Goal for GaAs (zinc blende): find the volume per atom that gives a band gap of 0.91 eV, to within 0.02 eV. Runs are done in the unnamed plane-wave code at the r2SCAN+D4 level. Calculations are limited to 21.564, 22.014, 22.463, 22.591 and 22.912 Å³.

First run at 22.463 Å³: 1.06 eV. With the value above target, the next run goes to 22.591 Å³ to see the trend. It gives 1.02 eV. Drawing a straight line through the two latest results points to roughly 22.94 Å³. At 22.912 Å³, the nearest setting, the value is 0.90 eV. Close enough to 0.91 eV. Stopped after three runs.